## Pressure as a control on the mean nearest-neighbour distance of K2TaNbO6 (P4/mmm)

Which pressure gives K2TaNbO6 (P4/mmm) a mean nearest-neighbour distance of 2.1534 Å, within 0.0010 Å, is the question here, and calculations with PBEsol in VASP settle it. Only the settings 0, 2, 4 and 8 GPa enter the calculations, so the answer must come from among them.

Starting at 0 GPa, we find 2.1571 Å. The search now has a value that is too high. Because pressure usually brings the atoms closer together, it turns to 2 GPa, and this run produces 2.1499 Å. Between the adjacent settings 0 GPa and 2 GPa, the result passes through 2.1534 Å, but neither setting comes within the tolerance. Of the two, 2 GPa lies closer, giving 2.1499 Å. Interpolating linearly, the target corresponds to roughly 1.0 GPa.